The aim was a band gap of 1.296 eV for SnS (Pnma), within 0.006 eV, by varying the strain along [010] under uniaxial stress. Calculations used HSE06 in the unnamed code. Only -2.25, -1.5, -0.75 and 0 % are available as settings for the runs.

At −2.25 %, the result is 1.222 eV. The result of the first run was too low. That run used a setting at the end of the range, so only one side was left to search. With −1.5 %, the value was 1.255 eV. A straight line through the last two runs reaches the target at about −0.57 %. The nearest available setting is −0.75 %, which gives 1.298 eV. The search stops here, since the result matches 1.296 eV within the tolerance.